Which of 11 crystals that contain molybdenum has a shear modulus of 59.6 GPa, within 5.0 GPa? We calculate the shear modulus with MACE-MPA-0 in MACE, one candidate at a time.

The table below collects the formation energy of the candidates, taken from earlier calculations.

| candidate | structure | formation energy (eV/atom) |
|---|---|---|
| Co4WMo3 | P-6m2 | 0.226 |
| TaMo | Cmmm | −0.098 |
| Rh8Mo | I4/mmm | −0.114 |
| ZrTi2MoC4 | C2/m | −0.650 |
| TiWMoSi6 | Fmm2 | −0.457 |
| Cd2MoC2 | Imm2 | 0.902 |
| NiMoSi2 | P4/mmm | −0.316 |
| AlCu2Mo | P4/mmm | −0.008 |
| TiCr2MoN4 | P2/m | −0.686 |
| CrAlMoC | P6_3mc | −0.225 |
| CrMoB2 | I-4m2 | −0.480 |

Earlier results for crystals that contain molybdenum show that those with a higher formation energy mostly have a lower shear modulus. We use this to guide the choice of the next candidate.

First, we calculate TiWMoSi6. The result is 157.1 GPa. Since the result is above the target, we look for a higher formation energy. Co4WMo3, at 0.226 eV/atom, gives 50.8 GPa. From a linear estimate, a formation energy of about 0.169 eV/atom should hit the target. Of the remaining crystals, AlCu2Mo is closest at −0.008 eV/atom, and its result is 56.6 GPa. That is close enough to 59.6 GPa, and the search among the crystals is complete.